We screen 12 crystals that contain cadmium for a bulk modulus of 45.90 GPa, with a tolerance of 0.80 GPa. Each calculation uses Stillinger-Weber in LAMMPS and treats a single candidate. Earlier calculations give the mean nearest-neighbour distance of each candidate, as listed below.

| candidate | mean nearest-neighbour distance (Å) |
|---|---|
| Zn3CdTe2Se2 (P3m1) | 2.5518 |
| Zn5CdTe6 (P3m1) | 2.6498 |
| ZnCdHg2S4 (P-42m) | 2.4366 |
| ZnCd4Te4Se (R3m) | 2.6963 |
| Cd3Hg2Te3Se2 (R3m) | 2.6999 |
| Zn4Cd8Te4Se5S3 (P1) | 2.5312 |
| Zn4Cd4TeSe3S4 (Pm) | 2.4588 |
| ZnCdHgSe3 (Imm2) | 2.5469 |
| CdHg5S6 (P31m) | 2.5326 |
| HgCdSe2 (Pmn2_1) | 2.6234 |
| Cd5Te2SeS2 (R3m) | 2.6126 |
| CdHg3Se2S2 (P3m1) | 2.5563 |

In earlier results for crystals that contain cadmium, a larger mean nearest-neighbour distance usually accompanies a lower bulk modulus. Candidates are chosen with this in mind.

CdHg5S6 is calculated first. The result is 67.20 GPa. This exceeds the target. The next candidate has a larger mean nearest-neighbour distance. We choose Cd3Hg2Te3Se2, with 2.6999 Å, which yields 46.18 GPa. This crystal is therefore the one sought, and the search ends.